Finding the shear strain between [100] and [001] at which TiTaN (Cmmm) reaches a chosen mean nearest-neighbour distance

For TiTaN (Cmmm), the question is what shear strain between [100] and [001] gives a mean nearest-neighbour distance of 2.0803 Å, within 0.0006 Å. Runs at different settings were calculated in Quantum ESPRESSO 7.5 with PBE. Calculations can only be carried out at the following settings: 0, +1.8, +3.6 and +5.4 %.

The search starts at 0 %, where the result is 2.0823 Å.

Since the first result was too high and it came from the setting at the very end of the range, the search had to move in the only direction left. This led to +1.8 %, which gave 2.0807 Å.

With this value inside the tolerance, the search is finished.